Candidate by candidate, MS2 calculations in GPAW test 13 crystals of two elements for a maximum zone-centre phonon frequency without LO shift within 20.0 cm⁻¹ of 396.4 cm⁻¹.

Below, each candidate appears with its known mean atomic mass.

```
candidate           mean atomic mass (u)
RbH (rock salt)                       43
GaP (zinc blende)                     50
KH (rock salt)                        20
TlI (CsCl type)                      166
MgO (rock salt)                       20
SiGe (Pmna)                           50
RbBr (rock salt)                      83
RbCl (P6_3/mmc)                       60
RbCl (rock salt)                      60
TlBr (CsCl type)                     142
InP (zinc blende)                     73
TaC (rock salt)                       96
ZnTe (zinc blende)                    96
```

For crystals of two elements, earlier results link the two properties in opposite directions: where the mean atomic mass is higher, the maximum zone-centre phonon frequency without LO shift is mostly lower. That pattern steers the search.

For RbBr, the first candidate, the calculation returns 86.1 cm⁻¹.

The result falls short. The next candidate, MgO, has a lower mean atomic mass of 20 u and yields 398.6 cm⁻¹.

With that, the search finds its crystal and ends.